**Finding the thickness of a film with (110) faces that gives LaIrP (I4_1md) the wanted mean nearest-neighbour distance**

The question is at which thickness of a film with (110) faces the mean nearest-neighbour distance of LaIrP (I4_1md) reaches 2.5334 Å, within 0.0030 Å. I answered it with r2SCAN calculations in the unnamed code. The runs are limited to 4.4, 5.8, 7.3 and 8.7 Å.

Starting at 5.8 Å, I got 2.5111 Å. The result falls short of the target. One run can't tell me which way to move, so I tried 4.4 Å as well. It came out at 2.4552 Å. That step went the wrong way. So I tried 8.7 Å, on the other side. It gives 2.5408 Å. The results at 5.8 Å and 8.7 Å bracket the target. The next run was at 7.3 Å, in between, and gives 2.5342 Å. That is close enough to the target of 2.5334 Å, and I stopped there.